The task was to find which of 13 crystals of two elements had a Young's modulus of 308 GPa, within 8 GPa. The Young's modulus was calculated with PBEsol in VASP 6.6.1 for one candidate at a time. The following table gives the mean nearest-neighbour distance of the candidates, which had been calculated earlier.

| candidate | structure | mean nearest-neighbour distance (Å) |
|---|---|---|
| GaN | zinc blende | 1.9470 |
| MnFe3 | Cmmm | 2.4009 |
| Cu3Ru | Cu3Au type | 2.5707 |
| VW3 | Fm-3m | 2.6916 |
| Pd3Ru | Cu3Au type | 2.7183 |
| CO2 | P4_32_12 | 1.3742 |
| Al3Pd5 | Cmmm | 2.5829 |
| TaW | Cmmm | 2.7634 |
| InN | NiAs type | 2.3494 |
| Pd3Pb | Cu3Au type | 2.8554 |
| ZrAg | P4/mmm | 2.9654 |
| LaTe | NiAs type | 3.2264 |
| ThS | rock salt | 2.8279 |

Since earlier results for crystals of two elements mostly paired a larger mean nearest-neighbour distance with a lower Young's modulus, this was used to decide which candidate to try.

First, Pd3Ru was calculated, giving a Young's modulus of 261 GPa.

Because the result was too low, the search turned to a smaller mean nearest-neighbour distance. MnFe3, with a mean nearest-neighbour distance of 2.4009 Å, gave 278 GPa.

A linear estimate based on the last two results gave a mean nearest-neighbour distance of about 1.8408 Å. The closest remaining candidate, GaN at 1.9470 Å, gave 268 GPa.

For GaN, the result went the wrong way, against the rule of thumb. The mean nearest-neighbour distance was therefore not the whole story, and the search continued. Since the result was below the target, I moved to a smaller mean nearest-neighbour distance and took CO2 (1.3742 Å). This gave 306 GPa.

Since this was close enough to 308 GPa, this crystal was the one looked for and the search ended after four runs.